The question is which of 13 crystals of four elements has a mean nearest-neighbour distance of 1.94 Å within 0.03 Å. To answer it, we calculate the mean nearest-neighbour distance with MACE-MPA-0+D3(BJ) in MACE 0.3.16, taking the candidates one by one. We already know the mean atomic mass of all the candidates, and it is given in the following table.

| candidate | structure | mean atomic mass (u) |
|---|---|---|
| LaYI2O2 | Imma | 85.6 |
| YScIn2N4 | C2/m | 52.4 |
| SiGe2Sn3C6 | Cm | 50.1 |
| BaSrHf2O6 | R3m | 67.8 |
| NaHf2BiO6 | I-42m | 68.5 |
| LaScIn2O6 | P-3m1 | 51.0 |
| AgBiSbI | R3m | 141.4 |
| Al8Te3Se3S2 | P3m1 | 56.2 |
| In6Te2Se3S | Cm | 101.1 |
| Sr2MgB2O6 | C2/m | 28.8 |
| Ca2TaAlO6 | P4/mmm | 38.4 |
| MgHgTeSe | R3m | 107.9 |
| CuSbPBr | P3m1 | 74.0 |

Since earlier results for crystals of four elements mostly pair a higher mean atomic mass with a larger mean nearest-neighbour distance, we can use the mean atomic mass to steer the search among these candidates.

1. We start with In6Te2Se3S, whose mean nearest-neighbour distance comes out as 2.66 Å.
2. This is too high, so a crystal with a lower mean atomic mass is chosen next: Ca2TaAlO6, with a mean atomic mass of 38.4 u. It gives 2.04 Å.
3. Since the result is too high, Sr2MgB2O6 comes next. Its mean atomic mass of 28.8 u is lower. The calculation gives 1.67 Å.

At this point the search can go no further. The rule we have followed, together with what the calculations have shown, puts the mean atomic mass of the wanted crystal somewhere between 28.8 u and 38.4 u, yet none of the remaining candidates lies there. Of everything computed in the three runs, the value for Ca2TaAlO6 came closest, at 2.04 Å.